Screening crystals that contain nitrogen for elastic constant C33

We seek, among 13 crystals that contain nitrogen, a crystal whose elastic constant C33 is 378.4 GPa to within 20.0 GPa. Each candidate is calculated in turn using PBEsol in the unnamed plane-wave code.

From earlier calculations, the candidates have the following formation energy:

| candidate | formation energy (eV/atom) |
|---|---|
| GaIn4N5 (R-3m) | 0.141 |
| Ge2SnN4 (R3m) | 0.017 |
| TiNb2CN2 (I4/mmm) | −1.191 |
| TiTaVN3 (P-6) | −1.327 |
| Ta3VN4 (P-6m2) | −1.302 |
| Nb4CN3 (P4/mmm) | −1.039 |
| Ga3InN4 (I4/mmm) | −0.006 |
| Ga5AsP3N (R3m) | −0.257 |
| ZrHfNb2N4 (P-6m2) | −1.564 |
| YAlInN3 (P3m1) | −0.838 |
| LaGa2N3 (P-3m1) | −0.331 |
| Zr2NbCN2 (P-3m1) | −1.367 |
| Nb4Si2CN (P-3m1) | −0.749 |

The choice is guided by a trend seen in earlier results for crystals that contain nitrogen: a higher formation energy mostly comes with a lower elastic constant C33.

For Nb4Si2CN, the first candidate, the calculation gives 324.6 GPa. The result falls short of the target. We therefore choose YAlInN3, whose formation energy is lower (−0.838 eV/atom), and obtain 381.3 GPa. This crystal is the one sought, and the search ends.